## The band gap of crystals of three elements: a targeted search

The question addressed here is which of 17 crystals of three elements reaches a band gap of 0.77 eV, allowing a deviation of 0.06 eV. Candidates were calculated singly with HSE06 in PySCF. All calculations start from structures relaxed with r2SCAN+D3(BJ). The mean atomic mass is available for all candidates and is tabulated here.

```
candidate,structure,mean atomic mass (u)
La2GeBr2,R-3m,102.05
Ga3InSe4,P3m1,79.98
La2GeCl2,R-3m,84.27
La2GeI2,R-3m,120.85
GaIn3Se4,P3m1,91.26
In2Se2S,P-3m1,83.93
W2Se3S,P3m1,106.11
BiSbSe3,R3m,113.53
GeSeS,P3m1,61.22
WTeSe,P-3m1,130.14
Al4Se3S,P3m1,47.11
WSeS,P-6m2,98.29
GaIn3S4,P3m1,67.80
GaInTe2,P-6m2,109.94
Ga3InS4,P3m1,56.53
AlPS4,I222,31.03
BiSbTe3,R3m,142.71
```

For crystals of three elements, earlier results indicate that the band gap is mostly smaller where the mean atomic mass is higher. The choice of candidates follows this tendency.

A first calculation on WSeS yields 1.16 eV. To lower the result, a candidate with a higher mean atomic mass is needed. BiSbSe3, at 113.53 u, gives 0.51 eV. Linear estimate from the last two points: target at a mean atomic mass of about 107.43 u. Closest remaining candidate: W2Se3S, at 106.11 u. Result: 1.40 eV. Linear estimate from the last two results: a mean atomic mass of about 111.36 u. The closest remaining candidate is GaInTe2, at 109.94 u. It gives 0.83 eV. This crystal meets the target within the tolerance and is the one sought.